**Setting pressure so that Lu (hcp) has the wanted lattice parameter a**

Search over pressure for Lu (hcp): the lattice parameter a should come to 3.4235 Å within 0.0020 Å. Calculations: PBE+D3, CP2K. The available settings are 0, 0.5, 1 and 1.5 GPa, and no runs can be made at other values.

Run 1 at 0 GPa yields 3.4549 Å. So far the result is too high. Because pressure usually shortens the lattice parameters, the search moves to 0.5 GPa. The result there is 3.4438 Å. Drawing a straight line through the last two results gives about 1.41 GPa. 1.5 GPa is the nearest setting and yields 3.4228 Å. That is near enough to 3.4235 Å, so the search ends after three runs.